For Ta2Si (I4/mcm), the pressure is varied until the lattice parameter a comes to 6.014 Å, within 0.006 Å. The calculations use PBEsol in the unnamed code. No settings other than 0, 4, 8, 12 and 16 GPa can be run.

The search begins at 0 GPa, which gives 6.137 Å. The result so far is too high, and pressure usually shortens the lattice parameters. This points to 4 GPa. Result: 6.104 Å.

A straight line through the last two runs reaches the target at about 14.9 GPa. The nearest available setting is 16 GPa, which gives 6.015 Å. This matches the target within tolerance. Three runs in total.